The aim is to find, among 8 crystals with the cubic perovskite structure, a crystal whose minimum direct gap is 2.9 eV to within 0.2 eV. Candidates are calculated one after another using r2SCAN in VASP. All calculations start from geometries previously relaxed with PBEsol.

Each candidate is listed below together with its known mean atomic mass.

```
candidate  mean atomic mass (u)
BaHfS3                    82.40
NaMgF3                    20.86
KNbO3                     36.00
KMgF3                     24.08
LaAlO3                    42.78
KTaO3                     53.61
CaHfO3                    53.31
SrZrO3                    45.37
```

In earlier results for crystals with the cubic perovskite structure, the mean atomic mass and the minimum direct gap mostly move in opposite directions, so that a higher mean atomic mass tends to accompany a smaller minimum direct gap. This informs the choice of candidate.

Calculation begins with LaAlO3, which gives 4.1 eV. Being too high, the last result points to a higher mean atomic mass. KTaO3, with 53.61 u, is calculated next and gives 3.2 eV. The last value being too high, BaHfS3 follows, with a higher mean atomic mass of 82.40 u. It returns 1.4 eV. Result: no crystal found. Judging by the results so far and the rule that guided the search, the mean atomic mass of the sought crystal is expected to lie between 53.61 u and 82.40 u. No untried candidate lies in this interval. The closest result was 3.2 eV, for KTaO3.